Which of these 10 crystals of space group P3m1 that contain arsenic has a maximum zone-centre phonon frequency without LO shift of 341 cm⁻¹, within 10 cm⁻¹? To answer that, the candidates were calculated one at a time with PET-OMAD-S in UPET 0.3.1. We already have the bulk modulus of each candidate from previous calculations. They are:

\begin{tabular}{lr}
\hline
candidate & bulk modulus (GPa) \\
\hline
AlGaBiAs & 50.2 \\
AlGaInAs3 & 59.7 \\
Al4SbAs3 & 61.8 \\
HgSnAsN & 66.2 \\
In4SbAs3 & 49.4 \\
AlIn2AsP2 & 65.4 \\
Al2In6AsP7 & 65.9 \\
Al6AsP5 & 80.2 \\
Li2Ga2InAs & 46.9 \\
Ga3InB2As6 & 73.8 \\
\hline
\end{tabular}

A helpful pattern from earlier work on crystals of space group P3m1 that contain arsenic is that those with a higher bulk modulus mostly have a higher maximum zone-centre phonon frequency without LO shift. We can use that to decide which candidate to try. I started with Al2In6AsP7, which gives 423 cm⁻¹. The value is too high. Going to a lower bulk modulus leads to AlGaInAs3 at 59.7 GPa, which gives 355 cm⁻¹. This is more than the target, which points toward a lower bulk modulus. AlGaBiAs, with 50.2 GPa, gives 337 cm⁻¹. This crystal is the answer, since its result is within the tolerance of the target.